**A search among bismuth-doped crystals for a given change in volume per atom**

Among 12 bismuth-doped crystals, one with a change in volume per atom of 1.254 % (tolerance 0.200 %) is sought. Candidates are calculated one after the other with PET-MAD-S 1.6 in UPET 0.3.1.

The following table lists the distance to the site's neighbours of each candidate, taken from earlier calculations.

```json
[
  {"candidate": "PdIrGe", "crystal structure": "P4/nmm", "defect": "Bi-doped, cell of 24 atoms", "mean distance to neighbours (Å)": 2.648},
  {"candidate": "TaW2MoN4", "crystal structure": "P-3m1", "defect": "Bi-doped, cell of 32 atoms", "mean distance to neighbours (Å)": 2.499},
  {"candidate": "CaPbS2", "crystal structure": "R-3m", "defect": "Bi-doped, cell of 28 atoms", "mean distance to neighbours (Å)": 3.061},
  {"candidate": "NbSiC2", "crystal structure": "R3m", "defect": "Bi-doped, cell of 28 atoms", "mean distance to neighbours (Å)": 2.311},
  {"candidate": "In2TeC", "crystal structure": "R3m", "defect": "Bi-doped, cell of 28 atoms", "mean distance to neighbours (Å)": 2.887},
  {"candidate": "SnGeSiC", "crystal structure": "R3m", "defect": "Bi-doped, cell of 32 atoms", "mean distance to neighbours (Å)": 2.548},
  {"candidate": "SnPb5Te4S2", "crystal structure": "Pm", "defect": "Bi-doped, cell of 24 atoms", "mean distance to neighbours (Å)": 3.112},
  {"candidate": "BeGeAs2", "crystal structure": "R3m", "defect": "Bi-doped, cell of 28 atoms", "mean distance to neighbours (Å)": 2.727},
  {"candidate": "Zn2TeSe", "crystal structure": "R3m", "defect": "Bi-doped, cell of 28 atoms", "mean distance to neighbours (Å)": 2.639},
  {"candidate": "Ni3Cu3Sb2", "crystal structure": "P-4m2", "defect": "Bi-doped, cell of 32 atoms", "mean distance to neighbours (Å)": 2.735},
  {"candidate": "Co4SiGe3", "crystal structure": "R3", "defect": "Bi-doped, cell of 32 atoms", "mean distance to neighbours (Å)": 2.755},
  {"candidate": "Li4Mg2SiSn", "crystal structure": "Cmm2", "defect": "Bi-doped, cell of 32 atoms", "mean distance to neighbours (Å)": 3.128}
]
```

The choice of candidates is guided by earlier results for bismuth-doped crystals, in which a larger distance to the site's neighbours mostly came with a smaller change in volume per atom.

The first candidate is Bi-doped Zn2TeSe, and its change in volume per atom comes out as 2.313 %.

Since the value is too high, the next candidate is Bi-doped Co4SiGe3, with a larger distance to the site's neighbours of 2.755 Å. Its result is 4.859 %.

The step to Bi-doped Co4SiGe3 increased the distance to the target. Clearly the distance to the site's neighbours does not account for everything, so we continue. To bring the value down, we go to a larger distance to the site's neighbours. The candidate Bi-doped Li4Mg2SiSn, at 3.128 Å, gives 1.294 %.

This is the crystal that was looked for, so the search ends here.